Among 15 crystals of four elements, one with an effective hole mass of 1.062 mₑ (tolerance 0.080 mₑ) is sought. Candidates are calculated one by one using PBE in CP2K. Relaxation of the structures had been done separately with r2SCAN. Table of band gaps for all candidates, taken from earlier calculations:

| candidate | structure | band gap (eV) |
|---|---|---|
| Hf2TaAlO8 | I-4 | 3.53 |
| Al2Ga3InP6 | Cm | 0.63 |
| K6NbSbSe8 | R3 | 1.49 |
| Ge4SnTe4Se | Cm | 0.46 |
| La2ScTaO7 | Cmmm | 2.75 |
| Y2TaNbO8 | P2 | 3.55 |
| Mg2ZnCd3O6 | Cm | 0.61 |
| AlGa3In2P6 | Cm | 0.60 |
| Sr2TiPbO6 | Fm-3m | 1.90 |
| LaSc5Al2O12 | Cm | 3.87 |
| La3Y3Ta2O14 | Pm | 3.63 |
| LaAl2Bi5O12 | Cm | 2.48 |
| SrTiAl2O6 | I-42m | 1.40 |
| Ti2ZnGeO6 | R3 | 1.48 |
| Si2Ge3SnN8 | Pm | 2.43 |

In earlier results for crystals of four elements, band gaps and effective hole masses mostly moved in the same direction: a larger band gap, a larger effective hole mass. This trend guides the selection here. The first candidate is Ti2ZnGeO6. Its effective hole mass comes out as 5.859 mₑ. Too high. Moving to a smaller band gap, Ge4SnTe4Se (0.46 eV) is calculated and yields 0.225 mₑ. By a linear estimate the target corresponds to a band gap of about 0.61 eV. The nearest remaining candidate, Mg2ZnCd3O6 (0.61 eV), gives 0.492 mₑ. The result is too low. SrTiAl2O6, with a larger band gap (1.40 eV), follows and gives 1.034 mₑ. This is the crystal that was looked for, and the search ends.